The task is to determine the biaxial strain in the (010) plane that brings the Fermi velocity of FeCoNiPt (Pmmm) to 3.59 ×10⁵ m/s ± 0.01 ×10⁵ m/s, by calculations with LDA in the unnamed plane-wave code. Relaxation of the structures was done separately, with PBEsol, before the present calculations. Calculations are available only at -2.4, -1.2, 0, +1.2 and +2.4 %.

The search begins at 0 %, which gives 3.50 ×10⁵ m/s. A second point is needed, as the first is too low and says nothing about the trend. At −1.2 % the value is 3.59 ×10⁵ m/s. This is within the tolerance, and the search ends.